## Finding a crystal with a given minimum direct gap among crystals that contain chlorine

Which of 11 crystals that contain chlorine has a minimum direct gap of 4.67 eV, within 0.10 eV? To find out, we calculate the minimum direct gap with PBE+D3 in VASP 6.6.1 for one candidate after another. All crystal structures were first relaxed with PBEsol, and the calculations were then done on those structures. The following table lists the known mean atomic mass of each candidate.

```
candidate   structure  mean atomic mass (u)
Rb4HCl3        P4/mmm                 56.15
K4NaCl5          I4/m                 35.66
Sr3AsCl3        Pm-3m                 63.45
Sr3PCl3         Pm-3m                 57.17
SrClF        P6_3/mmc                 47.36
K5Br2Cl3         R-3m                 46.16
Sr3SbCl3        Pm-3m                 70.14
K2Na3Cl5       I4/mmm                 32.44
Sr3NCl3         Pm-3m                 54.75
KZn2BCl2O3        R32                 33.28
Zn2NCl         Pna2_1                 45.05
```

We rely on a trend seen in earlier results for crystals that contain chlorine. Those with a higher mean atomic mass mostly have a smaller minimum direct gap. The search begins with Sr3AsCl3, and the result is 1.55 eV. The value lies below the target. The next candidate, K5Br2Cl3, has a lower mean atomic mass of 46.16 u and yields 4.71 eV. That matches the target of 4.67 eV, so this crystal is the one sought.